**P3N5 (Imm2): the biaxial strain in the (001) plane that gives a chosen effective electron mass**

At which biaxial strain in the (001) plane does the effective electron mass of P3N5 (Imm2) reach 1.183 mₑ, within 0.040 mₑ? Calculations with PBE+D3(BJ) in SIESTA answer this. Before these calculations, the structures were relaxed with LDA. Calculations can be done at -3.6, -2.4, -1.2 and 0 % and at no other setting.

Starting at 0 %, the result is 0.856 mₑ. A value that is too low at the outermost setting leaves a single direction open. The search therefore continues with −1.2 % and obtains 0.942 mₑ. A straight line through the last two runs reaches the target at about −4.6 %. The nearest setting available is −3.6 %, which gives 1.263 mₑ. The results at −3.6 % and −1.2 % enclose the target. The next run is therefore at −2.4 %, between them, and yields 1.065 mₑ. The neighbouring settings −3.6 % and −2.4 % give results on either side of 1.183 mₑ, but neither lies within the tolerance. The closer of the two is −3.6 %, with 1.263 mₑ. A straight line between the two results reaches 1.183 mₑ at about −3.1 %.